### The strain along [11-20] under uniaxial stress required for a chosen uniaxial stress in K4CdP2 (R-3m)

In this exercise, the strain along [11-20] under uniaxial stress is varied until the uniaxial stress of K4CdP2 (R-3m) equals −0.193 GPa within 0.040 GPa. The values are calculated with r2SCAN using the unnamed plane-wave code. The search is restricted to the settings at which runs can be performed, namely -1.6, -0.8, +0.8 and +1.6 %.

At +1.6 %, the initial run gives 0.413 GPa.

Because more stretching needs more tensile stress, a result that is too high tells us on which side of the current setting to look. The next run uses −0.8 % and yields −0.210 GPa. This value is close enough to −0.193 GPa, and the search is complete after two runs.